This search goes through 13 films that contain potassium looking for an electron affinity of 0.43 eV, within 0.10 eV. We run PBE0@PBE in GPAW on one candidate at a time. Before these calculations, we relaxed all structures with PBE. The table below collects the band gap of each candidate, taken from earlier calculations.

| candidate | crystal structure | film | band gap (eV) |
|---|---|---|---|
| K3Ag2Cl5(110) | – | 11 Å, Ag at the surface | 4.46 |
| KIO4(001) | I4_1/a | 13.0 Å | 5.30 |
| K3P(0001) | P6_3/mmc | 15.2 Å | 1.39 |
| K2Sn2SbAs(11-20) | P3m1 | 4.3 Å | 1.86 |
| Rb2K3Cl5(110) | – | 11 Å, Rb at the surface | 6.23 |
| KLaPdO3(100) | C2/m | 6.5 Å | 2.82 |
| K3BrCl2(001) | Immm | 6.9 Å | 5.87 |
| KCl(110) | – | 11 Å, K at the surface | 6.30 |
| KF(001) | rock salt | 5.4 Å | 7.66 |
| KNaTe(001) | Pnma | 18.8 Å | 3.21 |
| CsKSnCl6(110) | F-43m | 7.4 Å | 4.88 |
| KI(110) | CsCl type | 6.1 Å | 4.76 |
| KClO4(001) | Pnma | 11.2 Å | 8.19 |

Among films that contain potassium, a larger band gap has mostly gone with a smaller electron affinity in earlier results, so that is our guide here.

Our first calculation, for Rb2K3Cl5(110), gives 0.74 eV. The value is too high, so we went for KF(001), which has a larger band gap of 7.66 eV. It gives 0.47 eV. This crystal meets the target of 0.43 eV, which completes the search.